### MgB2 (P6/mmm): finding the pressure that gives a chosen product of resistivity and mean free path

Which pressure puts the product of resistivity and mean free path of MgB2 (P6/mmm) at 8.90 ×10⁻¹⁶ Ω m², within 0.02 ×10⁻¹⁶ Ω m²? Calculations with PBE in VASP settle it. Runs are only available at 0, 3, 6 and 9 GPa.

Starting at 0 GPa: 9.06 ×10⁻¹⁶ Ω m². The value from the first run, at the edge of the available settings, is too high. That leaves one direction only, and 3 GPa gives 8.91 ×10⁻¹⁶ Ω m². That is within the tolerance, so the search stops here.